Which biaxial strain in the (001) plane puts the density of NiPt7 (P2/m) at 19.63 g/cm³, within 0.04 g/cm³? Calculations with MACE-MPA-0 in MACE settle it. Runs are only available at -2, -1, 0, +1 and +2 %.

First run at 0 %, result 19.43 g/cm³.
The value is too low, and since stretching a crystal usually lowers its density, the next run uses −2 %. It gives 19.79 g/cm³.
A linear estimate from the last two runs points to about −1.1 %, so I ran the nearest setting, −1 %: 19.61 g/cm³.
Close enough to 19.63 g/cm³, so that ends the search after three runs.